Pressure as a means of setting the Fermi velocity of AlBAsN (Pmm2)

Using VASP at the PBEsol level, we search for the pressure at which the Fermi velocity of AlBAsN (Pmm2) equals 8.570 ×10⁵ m/s within 0.020 ×10⁵ m/s. Calculations could be carried out only at 0, 4, 8 and 12 GPa.

We begin at 0 GPa, which gives 8.211 ×10⁵ m/s. A result that is too low at the outermost setting leaves only one direction open. The subsequent run therefore used 4 GPa, for which the value was 8.429 ×10⁵ m/s.

A linear estimate based on the last two runs places the target near 6.6 GPa. The closest available setting is 8 GPa, which yields 8.565 ×10⁵ m/s. This falls within the tolerance, and the search is accordingly concluded.

The table below lists each of the runs discussed, in the order of execution.

\begin{tabular}{lr}
\hline
pressure (GPa) & mean Fermi velocity (×10⁵ m/s) \\
\hline
0 & 8.211 \\
4 & 8.429 \\
8 & 8.565 \\
\hline
\end{tabular}